We look for a crystal with a density of 6.1 g/cm³, within 0.1 g/cm³, among 10 crystals of space group P2_12_12. Each candidate is calculated separately with r2SCAN, using VASP 6.6.1.

For all candidates, the mean atomic mass is known in advance, as shown below.

| candidate | mean atomic mass (u) |
|---|---|
| HfTiO4 | 48.4 |
| ZrTiO4 | 33.8 |
| ZrNbO4 | 41.4 |
| CaBrCl | 51.8 |
| HfVO4 | 48.9 |
| HfSnO4 | 60.2 |
| NbAlO4 | 30.6 |
| ZrSiO4 | 30.6 |
| ZrHfO4 | 55.6 |
| HfNbO4 | 55.9 |

In earlier results for crystals of space group P2_12_12, candidates with a higher mean atomic mass have mostly had a higher density. This is used here to narrow the choice.

The search starts with ZrHfO4. Its calculated density is 7.5 g/cm³.

Since the last result is too high, HfVO4 is chosen next for its lower mean atomic mass of 48.9 u. The calculation gives 7.4 g/cm³.

The result lies above the target, so the next choice is ZrNbO4, with a lower mean atomic mass of 41.4 u. This gives 5.6 g/cm³.

Since the last result is too low, HfTiO4 is chosen next for its higher mean atomic mass of 48.4 u. The calculation gives 7.2 g/cm³.

After four runs, the search ends without a match. The results so far, taken together with the rule that guided the search, indicate that the wanted crystal should have a mean atomic mass between 41.4 u and 48.4 u. None of the untried candidates falls in that range, however. The closest result was that of ZrNbO4, at 5.6 g/cm³.